Screening crystals that contain arsenic by mean nearest-neighbour distance

Goal of this workflow: among 10 crystals that contain arsenic, find one whose mean nearest-neighbour distance is within 0.0100 Å of 2.5553 Å. The candidates are calculated one at a time in GPAW at the PBEsol+D3 level.

Each candidate's mean atomic mass is available from the outset and is listed below.

| candidate | mean atomic mass (u) |
|---|---|
| GaAs (rock salt) | 72 |
| LiMgAs (half-Heusler) | 35 |
| InAs (rock salt) | 95 |
| Ga3As2P (I-4m2) | 65 |
| Al2GaAs2P (P3m1) | 51 |
| AlGaAsP (R3m) | 51 |
| Hg2AsI (R3m) | 151 |
| CaCuAs (P6_3/mmc) | 60 |
| Al3Sb2As (P3m1) | 67 |
| Zn3Al3SbAs2Se3 (Cm) | 65 |

In earlier results for crystals that contain arsenic, the mean nearest-neighbour distance was mostly larger where the mean atomic mass was higher. We use that to pick the next candidate.

To begin, we calculate GaAs and obtain 2.6420 Å. Too high, so we pick a candidate with a lower mean atomic mass. AlGaAsP has 51 u and gives 2.3815 Å. Below target. Going to a higher mean atomic mass, we calculate Al3Sb2As (67 u) and get 2.5494 Å. The result lies within the tolerance, which makes this crystal the answer.